Let me now determine at which biaxial strain in the (0001) plane the volume per atom of GaInP2 (P3m1) equals 23.732 Å³ to within 0.060 Å³. I calculate it with PW91, running SIESTA. Runs are possible at -1.6, -0.8, 0, +0.8 and +1.6 %, and at no other settings.

To start, I take 0 % and get 23.994 Å³. The value so far is too high. Since stretching a crystal usually gives it more volume, I move to -1.6 %, which gives 23.396 Å³.

From a straight line through the two latest points I estimate about -0.70 %. So I run at -0.8 %, the nearest setting available, and find 23.694 Å³. This is close enough to the target of 23.732 Å³, and the search ends after three runs.